Which of the crystals that contain magnesium has the bulk modulus I need

I looked for a crystal among 11 crystals that contain magnesium with a bulk modulus of 134.3 GPa, give or take 4.0 GPa. Each candidate was calculated in turn with PBEsol in the unnamed plane-wave code.

From earlier calculations I have the mean nearest-neighbour distance for every candidate:

```
candidate	structure	mean nearest-neighbour distance (Å)
Mg2Zn3TeSe4	R3m	2.49
MgZn3F8	Immm	2.01
MgGa3Ni4	R-3m	2.44
MgScGaSnN4	Pm	2.01
SrMgTi2O6	Fm-3m	2.08
MgGaInSe4	R3m	2.53
Mg3InC	Pm-3m	2.41
MgIn4HgS8	F-43m	2.53
MgPbO3	R3c	2.08
MgAg2SnSe4	I-42m	2.58
Mg2Zn2CdSe5	Imm2	2.51
```

Earlier results for crystals that contain magnesium show that those with a larger mean nearest-neighbour distance mostly have a lower bulk modulus. I used this to guide the choice.

First candidate: MgGa3Ni4, with 150.3 GPa.

Above the target, so I went to a larger mean nearest-neighbour distance. MgGaInSe4 (2.53 Å) gives 44.6 GPa.

That is too low, so next is a crystal with a smaller mean nearest-neighbour distance: Mg2Zn3TeSe4, with 2.49 Å. It gives 52.8 GPa.

After three runs, the search ends without a match. Going by the results so far and the rule I used to pick candidates, the crystal I am after should have a mean nearest-neighbour distance between 2.44 Å and 2.49 Å, but none of the untried candidates falls in that range. The closest I got was MgGa3Ni4, at 150.3 GPa.